# Locating the biaxial strain in the (0001) plane at which Y2Ge2Te5 (P-3m1) reaches a target band gap

This section describes a search: at which biaxial strain in the (0001) plane does the band gap of Y2Ge2Te5 (P-3m1) come to 0.96 eV, within 0.01 eV? The calculations were done with rVV10, using the unnamed plane-wave code. We can run the calculation at -1.5, -0.75, 0, +0.75 and +1.5 %, and at no other setting.

A first run at 0 % yields 0.91 eV.
Since the result is too low and the direction is not yet known, a second run follows at −0.75 %, giving 0.96 eV.
That is close enough to the target of 0.96 eV, and the search stops after two runs.